To find the crystal among 13 crystals that contain cadmium whose minimum optical phonon frequency is 73.3 cm⁻¹, within 2.0 cm⁻¹, the candidates were calculated one by one with MACE at the MACE-MPA-0 level.

The following table summarises the bulk modulus of each candidate as known from earlier calculations.

| candidate | structure | bulk modulus (GPa) |
|---|---|---|
| MgZn2CdTe4 | P3m1 | 39.79 |
| MgCd4O5 | R3m | 91.71 |
| BeCdSeS | P3m1 | 57.80 |
| La2CdSi | Amm2 | 44.86 |
| HoGa3Cd2Co | P-4m2 | 74.33 |
| EuZnCdP2 | P3m1 | 61.67 |
| Cd5TeSe2S2 | I-4m2 | 42.65 |
| Cd2Bi2O7 | Fd-3m | 102.77 |
| ZnBeCdS3 | P3m1 | 62.89 |
| Zn2Cd4Se5S | P3m1 | 46.07 |
| MgCd2SeS2 | P3m1 | 48.43 |
| In4CdAs4Te | R3m | 48.31 |
| Mg6CdO7 | R-3m | 146.42 |

Earlier results for crystals that contain cadmium show that those with a higher bulk modulus mostly also have a higher minimum optical phonon frequency, and this trend was used to guide the choice of candidates. The first candidate is ZnBeCdS3, whose minimum optical phonon frequency comes out as 49.1 cm⁻¹. Since the result is too low, I chose a crystal with a higher bulk modulus next, namely MgCd4O5 (91.71 GPa), and it gives 31.4 cm⁻¹. This does not fit the rule of thumb, since the result for MgCd4O5 is further from the target, which means that more than the bulk modulus is involved, and the search continues. Because the last result is too low, Mg6CdO7 was taken next, as its bulk modulus of 146.42 GPa is higher, and the calculation gives 73.3 cm⁻¹. As this falls within the allowed deviation from 73.3 cm⁻¹, this crystal is the one that was sought, and the search stopped here.